## Finding the strain along [100] under uniaxial stress that gives SrRuO3 (I4/mcm) the wanted volume per atom

To find at which strain along [100] under uniaxial stress the volume per atom of SrRuO3 (I4/mcm) comes to 12.24 Å³, within 0.01 Å³, we ran calculations with r2SCAN in VASP. Calculations can be run only at the following settings: -2.4, -1.2, 0, +1.2 and +2.4 %.

We start at -1.2 %, which gives 12.13 Å³. With the result too low, the choice of the next setting follows from the fact that stretching a crystal usually gives it more volume. Running +1.2 % gives 12.25 Å³. That result is close enough to 12.24 Å³, and the search stops.